**Required biaxial strain in the (110) plane for a given strain normal to the plane of LuNi2B2C (I4/mmm)**

I need the biaxial strain in the (110) plane at which LuNi2B2C (I4/mmm) has a strain normal to the plane of 0.417 %, with a tolerance of 0.060 %. To find it I ran PET-OMat-S calculations in UPET 0.3.1 at several settings. The settings open to me are -1, -0.5, +0.5 and +1 %. Nothing in between can be run.

At +0.5 % the result is -0.236 %. It is known that a crystal that is stretched in a plane usually gets thinner across it. The value I have is too low, so I stepped to -0.5 % on the appropriate side and obtained 0.287 %. Closer, but still short of the target. Going further, to -1 %, gives 0.583 %. Conclusion: no available setting gives 0.417 % within tolerance. The results for -1 % and -0.5 %, which sit next to each other, fall on either side of it. -0.5 % comes closest with 0.287 %. Interpolating linearly between the two, I expect the target at about -0.72 %.